## The effective hole mass of crystals of space group P-3m1: a targeted search

Calculations with PBEsol in CP2K 2026.2 are used to identify which of 10 crystals of space group P-3m1 has an effective hole mass of 0.70 mₑ, within 0.04 mₑ. The candidates are treated one at a time.

For each candidate, the minimum direct gap has been obtained in earlier calculations. These values are as follows.

```
candidate,minimum direct gap (eV)
CsNaI2,3.26
ScAlCu2O4,2.02
RbAgBr2,1.89
HfSiO4,4.22
BaMg2Sb2,1.45
Ca3SeO2,1.57
Mg5ZnO6,3.33
RbAgI2,1.98
Ba2SrTi3O9,1.92
RbAgCl2,2.24
```

The choice is guided by earlier results for crystals of space group P-3m1, in which those with a larger minimum direct gap mostly also have a larger effective hole mass. The search begins with Ca3SeO2, which gives 0.50 mₑ. The result lies below the target. Moving to a larger minimum direct gap, the next candidate is ScAlCu2O4, at 2.02 eV, and it gives 1.32 mₑ. A straight line through the last two results puts the target at a minimum direct gap of about 1.68 eV. Of the remaining candidates, RbAgBr2 comes nearest (1.89 eV), and it gives 1.07 mₑ. The search ends here without a match. Taken together with the guiding rule, the results so far place the minimum direct gap of the wanted crystal between 1.57 eV and 1.89 eV, yet none of the untried candidates falls in this interval. The closest result, obtained after three runs, was that of Ca3SeO2, at 0.50 mₑ.